**Which of the crystals that contain tin has the wanted effective hole mass**

The target is an effective hole mass of 0.343 mₑ, within 0.060 mₑ, and the candidates are 13 crystals that contain tin. Calculations with PBEsol in VASP are run for one of them at a time.

The following table lists the band gap for each candidate, taken from earlier calculations.

| candidate | band gap (eV) |
|---|---|
| Hf2TiSnO8 (Immm) | 1.861 |
| GeSn3O8 (C2/m) | 0.877 |
| Hf4Cd3SnO12 (Im-3) | 3.217 |
| Zn5SnTe6 (P3m1) | 0.317 |
| ZrGe2SnO6 (Pm) | 2.260 |
| ZrTiPd2Sn2 (P-4m2) | 0.490 |
| Sc2SnO5 (Cmcm) | 3.504 |
| Si4GeSn2PbO16 (Cm) | 1.532 |
| SiGe2SnO8 (Pm) | 1.728 |
| ZrGe2SnO8 (P2/m) | 1.251 |
| BeAg2SnS4 (I-4) | 0.868 |
| SiGeSn2O8 (Imm2) | 1.642 |
| MgZnSnSe4 (I-4) | 1.194 |

For crystals that contain tin, earlier results suggest that where the band gap is larger, the effective hole mass is mostly larger as well. That points us toward the next candidate.

The first candidate is BeAg2SnS4, and its effective hole mass comes out as 0.473 mₑ. The result exceeds the target. Next comes ZrTiPd2Sn2, with a smaller band gap of 0.490 eV, and it gives 0.752 mₑ. ZrTiPd2Sn2 did not behave as the rule of thumb predicts, since its result moved away from the target. So the band gap is not everything, and we continue. Since the value is too high, we pick a candidate with a smaller band gap. That is Zn5SnTe6, at 0.317 eV, which yields 0.329 mₑ. So this is the crystal in question, and no further candidates need to be checked.